**Finding the biaxial strain in its plane that gives ZrTiPtS6 (single layer) a desired mean nearest-neighbour distance**

This section seeks the biaxial strain in its plane at which ZrTiPtS6 (single layer) attains a mean nearest-neighbour distance of 2.4270 Å, to within 0.0010 Å, using GFN1-xTB as implemented in tblite. Calculations are available only at 0, +0.75, +1.5 and +3 %, so the answer can be given only in terms of these settings.

Starting at 0 %, the first run returns 2.4213 Å.
It is established that stretching a crystal usually moves its atoms apart. As the value found up to this point is too low, the search continued at +1.5 %, where the calculation gave 2.4341 Å.
From a straight line through the last two results, the target should be reached at about +0.67 %, and the run at the nearest available setting, +0.75 %, yields 2.4275 Å.
Since this agrees with the target of 2.4270 Å within the tolerance, no further runs are needed.

For reference, the table that follows lists every run discussed so far, arranged in the sequence in which it was performed.

```
strain (%)	mean nearest-neighbour distance (Å)
0	2.4213
1.5	2.4341
0.75	2.4275
```